Among 10 crystals that contain gallium, a crystal with a band gap of 0.355 eV (tolerance 0.040 eV) is sought. Candidates are calculated one after the other with optB88-vdW using CP2K. Structural relaxation was carried out in advance with PBEsol. Each candidate is listed with its mean atomic mass, which is known beforehand.

| candidate | mean atomic mass (u) |
|---|---|
| GaRu3 (P6_3/mmc) | 93.23 |
| GaAlN2 (P4/mmm) | 31.18 |
| ScGaN2 (R-3m) | 35.67 |
| Ga3AlAs4 (P3m1) | 66.98 |
| GaInSbP (Pmm2) | 84.32 |
| AlGaAsN (P3m1) | 46.41 |
| GaIn3N4 (P-43m) | 58.78 |
| GaInN2 (P3m1) | 53.14 |
| YScGa2N4 (R3m) | 41.17 |
| LiGa2Ir (Heusler) | 84.65 |

In earlier results for crystals that contain gallium, the mean atomic mass and the band gap mostly change in opposite directions: a higher mean atomic mass is accompanied by a smaller band gap. The choice of candidates follows this trend.

The first crystal calculated is ScGaN2, with a band gap of 1.507 eV. Since the result is too high, a higher mean atomic mass is required. The candidate LiGa2Ir (84.65 u) gives 0.000 eV. By a straight line through the last two points, the target lies near a mean atomic mass of 73.11 u. Ga3AlAs4, with 66.98 u, comes closest and gives 0.498 eV. Too high a value calls for a higher mean atomic mass, and GaInSbP, with 84.32 u, is calculated next, yielding 0.000 eV. On the basis of the results obtained and the rule by which the search was guided, the wanted crystal is expected to have a mean atomic mass between 66.98 u and 84.32 u. No untried candidate falls within this range, and the search is therefore closed without a match. The closest result, 0.498 eV, was obtained for Ga3AlAs4.